## Tuning the band gap of MoSe2 (P6_3/mmc) through the biaxial strain in the (11-20) plane

At which biaxial strain in the (11-20) plane does the band gap of MoSe2 (P6_3/mmc) come to 0.936 eV, within 0.004 eV? This is answered with calculations using LDA in PySCF. The calculations used crystal structures that had been relaxed beforehand with HSE06+D3. At settings other than 0, +0.8, +1.6 and +2.4 %, no runs could be done.

At 0 %, the first calculation gives 0.873 eV.

With the first run at the limit of the range and its value too low, only the settings on the far side were left to try. +1.6 % came next and gave 0.933 eV. The difference from the target is within the tolerance, and the search was complete after two runs.